We look for the thickness of a film with (010) faces that brings the band gap of ScAlN2 (Pna2_1) to 2.415 eV (tolerance 0.030 eV), calculating with r2SCAN+rVV10 in the unnamed plane-wave code. Settings available for runs: 3.4, 6.8, 10.3 and 13.7 Å. Intermediate values are not covered.

A first run at 10.3 Å yields 2.953 eV. Too high, but one run alone gives no direction. A second run at 6.8 Å gives 2.886 eV.

The last step went the right way but not far enough, so the next run is at 3.4 Å. It gives 2.421 eV. With this result inside the tolerance, the search is complete.